We want the band gap of Ga5InP6 (Cm) to come to 0.95 eV, within 0.02 eV, by changing the biaxial strain in the (001) plane. Calculations with PBE in VASP show when it does. The choice is limited to -1.5, 0, +1.5 and +3 %, the only settings at which runs can be made.

The first run, at 0 %, gives 1.11 eV.
Too high. To learn which way to move, we run a second time at -1.5 % and get 1.17 eV.
A straight line through the last two runs reaches the target at about +4.0 %. The nearest available setting is +3 %, which gives 0.74 eV.
A linear estimate from the last two runs points to about +0.8 %, so we run at +1.5 %, the closest setting, and get 0.96 eV.
This meets the target within the tolerance, and the search ends.